## Searching crystals that contain aluminium for a target formation energy

Task: among 17 crystals that contain aluminium, find one with a formation energy of -1.6171 eV/atom, within 0.0600 eV/atom. I compute one candidate at a time, using PET-OMat-S+D3(BJ) in UPET 0.3.1. Each candidate with its known mean atomic mass:

```
candidate,mean atomic mass (u)
AlGa2As3 (Cm),65.20
AlGa2BAs4 (Pm),59.62
LiAlC (half-Heusler),15.31
Al2B3PN4 (Imm2),17.34
YScAlN3 (P3m1),33.81
Sc3AlN4 (R-3m),27.23
MgZn2Al3Sb3Te3 (Cm),82.01
YScAl2N4 (P4mm),30.48
Ti2AlNi2P (R3m),45.18
LiAlCl4 (P-4m2),29.29
AlGaIn2N4 (P1),47.80
Al3In5Sb4As2P2 (Cm),84.62
Al3GaBi2Sb2 (C2),101.52
AlGa4N5 (Cm),37.59
Al4AsP3 (P-43m),34.47
Al4GaAs5 (R3m),55.23
AlGaSbP (R3m),62.36
```

I rely on a trend seen in earlier results for crystals that contain aluminium: a higher mean atomic mass usually means a higher formation energy.

YScAl2N4 comes first. It gives -1.5095 eV/atom.

That is above the target. Next is Sc3AlN4, with a lower mean atomic mass of 27.23 u. Result: -1.9072 eV/atom.

That is below the target. Next is LiAlCl4, with a higher mean atomic mass of 29.29 u. Result: -1.5972 eV/atom.

That is the crystal sought. I needed three runs to find it.